The question is which of 11 crystals that contain silicon has a maximum zone-centre phonon frequency without LO shift of 312 cm⁻¹, within 30 cm⁻¹. The maximum zone-centre phonon frequency without LO shift is calculated with PBE in the unnamed code, one candidate at a time. For each candidate the mean nearest-neighbour distance is already known from earlier calculations, and these values are collected in the following table.

| candidate | structure | mean nearest-neighbour distance (Å) |
|---|---|---|
| Co6MoSi6 | P6/mmm | 2.36 |
| Cu2SiO3 | Cmc2_1 | 1.72 |
| RuSi | P2_13 | 2.39 |
| HfSi | Cmmm | 2.72 |
| Mg4SiSn3As8 | P3m1 | 2.52 |
| TiNiSi | half-Heusler | 2.42 |
| WMoSi3Ge | Amm2 | 2.62 |
| HfSiO4 | I4_1/amd | 1.72 |
| Mg4SiSn3P8 | P3m1 | 2.42 |
| HfSi5C6 | P3m1 | 1.92 |
| Zr2TiSiO8 | Cmmm | 1.90 |

Earlier results for crystals that contain silicon point to a tendency for the maximum zone-centre phonon frequency without LO shift to be lower when the mean nearest-neighbour distance is larger, and the search makes use of this.

First to be calculated is Co6MoSi6, which comes out at 483 cm⁻¹. Since the result lies above the target, the next candidate should have a larger mean nearest-neighbour distance. The crystal WMoSi3Ge, with 2.62 Å, gives 402 cm⁻¹. To bring the result down, a crystal with a larger mean nearest-neighbour distance is needed, and HfSi, with a mean nearest-neighbour distance of 2.72 Å, gives 309 cm⁻¹. This meets the target of 312 cm⁻¹ within the tolerance, so this crystal is the match, after three runs.